Which of the crystals that contain selenium has the wanted minimum direct gap

The aim is to find, among 13 crystals that contain selenium, a crystal whose minimum direct gap is 0.811 eV, to within 0.040 eV. Candidates are calculated one after the other using revTPSS in VASP. The structures used here come from an earlier relaxation with r2SCAN.

Each candidate's mean atomic mass is already available, as listed here.

```
candidate           mean atomic mass (u)
AgBiSe2 (R-3m)                       119
CdSnTeSe (Ima2)                      109
La2ScAlSe6 (Fm-3m)                    82
Pb3Se2S (Immm)                       135
Cd4Hg2Te4SeS (C2)                    123
Na3SbSe4 (I-43m)                      63
Mg4Hg2Te4SeS (C2)                     93
ZnCdSeS (Pmm2)                        72
Mg4Se3S (P-6m2)                       46
InTlSe2 (I4/mcm)                     119
SrMgSe2 (P4/mmm)                      67
CdSe (wurtzite)                       96
Pb2SeS (Pmn2_1)                      131
```

Earlier results for crystals that contain selenium show that those with a higher mean atomic mass mostly have a smaller minimum direct gap, which helps guide the choice.

1. Starting with Na3SbSe4, the calculation gives 1.259 eV.
2. That is above the target. Next comes La2ScAlSe6, with a higher mean atomic mass of 82 u, and it gives 0.834 eV.

That is close enough to 0.811 eV, which makes this the crystal the search was after.